This search aims to find which of 14 crystals of space group P-43m that contain selenium reaches a shear modulus of 18 GPa, to within 1 GPa. The calculations use PBEsol in Quantum ESPRESSO, one crystal after another. Earlier calculations already provide the mean nearest-neighbour distance of each candidate, listed in the table below.

\begin{tabular}{lr}
\hline
candidate & mean nearest-neighbour distance (Å) \\
\hline
Mg3ZnSe4 & 2.5003 \\
Hg4TeSe3 & 2.6872 \\
Na3CaBiSe4 & 2.8305 \\
Cd4Se3S & 2.5772 \\
Cd3HgSe4 & 2.6397 \\
ZnBe3Se4 & 2.2614 \\
Zn4TeSe3 & 2.4736 \\
Cd4TeSe3 & 2.6674 \\
Cs4TiSe4 & 2.9184 \\
Hg4SeS3 & 2.5652 \\
ZnCd3Se4 & 2.5237 \\
Rb4TiSe4 & 2.8441 \\
NbCu3Se4 & 2.4254 \\
Zn4SeS3 & 2.3392 \\
\hline
\end{tabular}

Past results for crystals of space group P-43m that contain selenium suggest that a larger mean nearest-neighbour distance mostly comes with a lower shear modulus. The search leans on that tendency when picking candidates. To start with, Rb4TiSe4 is calculated and gives 8 GPa. That is too low, so the next candidate should have a smaller mean nearest-neighbour distance: Cd4TeSe3, with 2.6674 Å. It gives 15 GPa. A straight line through the last two results puts the target at a mean nearest-neighbour distance of about 2.5917 Å. Of the crystals left, Cd4Se3S comes closest with 2.5772 Å, and it gives 16 GPa. On a linear estimate from the last two results, the target lies at a mean nearest-neighbour distance near 2.3968 Å. NbCu3Se4, with 2.4254 Å, is the closest of the remaining crystals and gives 25 GPa. Following a straight line through the last two points leads to a mean nearest-neighbour distance of about 2.5435 Å. The best match left is ZnCd3Se4, with 2.5237 Å, and the calculation returns 18 GPa. That falls inside the tolerance, so this is the crystal the search set out to find.